### Tuning the strain normal to the plane of SnPb3Se4 (Cmmm) by biaxial strain in the (001) plane

For SnPb3Se4 (Cmmm), the biaxial strain in the (001) plane is varied until the strain normal to the plane comes to -2.390 % within 0.200 %. Method: CHGNet 0.3.0, program: the chgnet package. The available settings are limited to -1.5, -0.75, +0.75 and +1.5 %.

Run 1, at +0.75 %: -1.202 %.

The value so far is too high. Since a crystal that is stretched in a plane usually gets thinner across it, the next setting was taken on the side this indicates: +1.5 %, which gave -2.367 %. This meets the target of -2.390 % within the tolerance. No further runs were made.